The aim was to identify, among 13 crystals of space group R3m that contain phosphorus, a crystal whose effective electron mass is 0.38 mₑ to within 0.01 mₑ, with each candidate calculated in turn by PBEsol in VASP.

The band gap of each candidate is known from earlier calculations and is listed in the following table.

```
candidate   band gap (eV)
Cs4ZnAsP            0.794
K4ZnAsP             0.859
NaPCO               2.509
AlGa4AsP4           1.210
Rb4ZnAsP            0.671
Al3In2AsP4          1.272
AlIn4P5             0.891
AlGaIn3P5           0.780
B4SbAs2P            0.336
Na4ZnAsP            0.684
Ga4As3P             0.675
Al4GaP5             1.394
AlB4P4N             0.963
```

Among crystals of space group R3m that contain phosphorus, a larger band gap has mostly gone with a larger effective electron mass in earlier results, and the choice of candidates is guided by this. Calculated first, B4SbAs2P has an effective electron mass of 0.32 mₑ. With the result below the target, we turned to Rb4ZnAsP, whose band gap of 0.671 eV is larger, and found 0.25 mₑ. The value for Rb4ZnAsP departs further from the target, against the expected trend, so the band gap is evidently not the only factor. Being too low, this led us to a candidate with a larger band gap, namely K4ZnAsP (0.859 eV), for which the calculation gives 0.25 mₑ. Since the result falls short of the target, we moved to a larger band gap and calculated AlGa4AsP4 (1.210 eV), obtaining 0.37 mₑ. This crystal is therefore the one that was looked for, and the search ends after four runs.